Goal: a minimum direct gap of 2.524 eV, within 0.100 eV, among 11 crystals that contain sulfur. Candidates are calculated singly with evGW0@r2SCAN in VASP. The crystal structures had been relaxed with r2SCAN+D3(BJ) before these calculations.

The mean atomic mass of each candidate is already known and is listed below.

| candidate | mean atomic mass (u) |
|---|---|
| SO2 (Aea2) | 21.35 |
| InPS4 (I222) | 45.67 |
| WS2 (R3m) | 82.65 |
| Hf2Sn2SeS7 (P3m1) | 74.82 |
| H5C9SClO (P-1) | 11.57 |
| ZrHf4S10 (C2/m) | 75.05 |
| Hf3SeS5 (R3) | 86.08 |
| AlIn7S8 (Cm) | 67.95 |
| Sn3SeS5 (R3) | 66.16 |
| Zr3SeS5 (R3) | 56.99 |
| AlPS4 (I222) | 31.03 |

Guide for the search: in earlier results for crystals that contain sulfur, a higher mean atomic mass mostly came with a smaller minimum direct gap. The calculation for Hf2Sn2SeS7, the first candidate, gives 2.289 eV. The result is too low. With a lower mean atomic mass of 67.95 u, AlIn7S8 is next and gives 2.138 eV. Against the rule of thumb, AlIn7S8 moved the value away from the target. The mean atomic mass alone does not decide the outcome. To raise the value, we try Sn3SeS5, with a mean atomic mass of 66.16 u, which is lower. It returns 2.550 eV. This crystal is the one sought, and the search ends.